The aim is an in-plane stress of 2.17 GPa for Fe (bcc), within 0.40 GPa, by changing the biaxial strain in the (001) plane. Each setting was calculated with PET-OMat-S, using UPET. One thing to be aware of is that the setting cannot be varied freely. Runs are possible at -2, -1, +1 and +2 % and at no other values.

The first run, at -2 %, gives -4.37 GPa. The current result is too low, and more stretching needs more tensile stress. Putting those two together, the next setting to try was +1 %. It gave 2.21 GPa. This result is within the tolerance, which ends the search. An interpolation between the runs puts exactly 2.17 GPa at about +0.98 %.